We look for the biaxial strain in the (0001) plane at which WMoTe2Se2 (P-6m2) has a volume per atom of 22.05 Å³. A result within 0.03 Å³ of this counts as a match. All runs use PBE+D3(BJ) in VASP. It helps to know from the start that runs are possible only at -0.5, 0, +0.5 and +1 % and at no setting in between.

As a starting point we choose +1 %, and the calculation gives 22.22 Å³.

The value so far is too high. We know that stretching a crystal usually gives it more volume, so the next setting should lie on the side this points to. We try +0.5 %, which gives 22.05 Å³.

Because this is within the tolerance, the search is finished after two runs.